Locating a target elastic constant C33 for Ga2CdS4 (I-4) by varying the pressure

Calculations with UPET 0.3.1, using PET-OMAD-S, are employed to determine the pressure at which the elastic constant C33 of Ga2CdS4 (I-4) equals 71.0 GPa to within 1.0 GPa. Calculations are, however, available only at 0, 1.5, 3 and 6 GPa, so the answer must be drawn from these settings alone.

We begin at 0 GPa, which gives 56.6 GPa. At the extreme setting tried first, the value came out too low. This leaves only the settings on one side of it, and of these 1.5 GPa is the next to be tried, yielding 63.8 GPa. A straight line through the last two runs reaches the target at about 3.0 GPa. The nearest available setting is 3 GPa, which gives 71.1 GPa. As this is within the tolerance of the target, the search is complete, having required three runs in all.

The table that follows sets out all of these runs in the sequence in which they were performed.

| pressure (GPa) | C33 (GPa) |
|---|---|
| 0 | 56.6 |
| 1.5 | 63.8 |
| 3 | 71.1 |